### Finding the biaxial strain in the (001) plane that gives Ni3PtSiGe3 (Pm) the wanted density

We want the biaxial strain in the (001) plane at which Ni3PtSiGe3 (Pm) has a density of 9.29 g/cm³, to within 0.01 g/cm³. To find it we run PET-OMat-S in UPET at several settings. Calculations can be done at -3.6, -2.4, -1.2 and 0 %, and at no other setting.

We start at −2.4 % and get 9.22 g/cm³. The current result is too low. It helps to recall that stretching a crystal usually lowers its density. Following that, we moved to −3.6 %, with a result of 9.28 g/cm³. The result lies within the tolerance, and we stop the search at this point.